At which biaxial strain in the (100) plane does the maximum zone-centre phonon frequency without LO shift of PtS (P4_2/mmc) reach 474.8 cm⁻¹, within 0.9 cm⁻¹? We answer this with PBEsol calculations in SIESTA 5.4.2. Our setup supports runs at 0, +0.5, +1 and +1.5 % only.

The search begins at 0 %, with a result of 481.2 cm⁻¹. An extreme setting gives the first value, and that value is too high. The search therefore continues on the one remaining side with +0.5 %, which returns 474.7 cm⁻¹. That is within the tolerance, which ends the search after two runs. Between the runs, exactly 474.8 cm⁻¹ corresponds to about +0.492 % by interpolation.